## Steering InCuGeSe4 (I-4) towards a target minimum direct gap through the biaxial strain in the (001) plane

Our target is a minimum direct gap of 1.05 eV for InCuGeSe4 (I-4), within 0.01 eV, and the setting to vary is the biaxial strain in the (001) plane. Each run is an r2SCAN calculation in VASP 6.6.1. The choice is limited, as the calculations can be carried out only at -2, -1, 0, +1 and +2 %.

The first run, at -1 %, gives 1.01 eV.

This is below the target, but one run alone cannot say in which direction to move. A second run at -2 % gives 0.97 eV.

On a straight line through the last two points, the target falls at about 0.0 %. The closest setting we can use is 0 %, and it yields 1.05 eV.

This falls within the tolerance of the target, and the search ends after three runs.

The full sequence of calculations, as described above, is set out in the table below.

\begin{tabular}{lr}
\hline
strain (\%) & minimum direct gap (eV) \\
\hline
-1 & 1.01 \\
-2 & 0.97 \\
0 & 1.05 \\
\hline
\end{tabular}